# Finding the biaxial strain in the (001) plane that gives TaPt3 (Pmmn) the mean nearest-neighbour distance I want

Which biaxial strain in the (001) plane brings the mean nearest-neighbour distance of TaPt3 (Pmmn) to 2.7278 Å, within 0.0040 Å, can be answered with r2SCAN calculations in VASP 6.6.1, and that is what was done here. Keep in mind that the available settings are limited to -3, -2, -1 and 0 %.

The first run, at -3 %, gives 2.6983 Å.

Because stretching a crystal usually moves its atoms apart, a result that is too low points toward -2 %. Running that setting gives 2.7276 Å.

That meets the target within the tolerance, so we can stop here.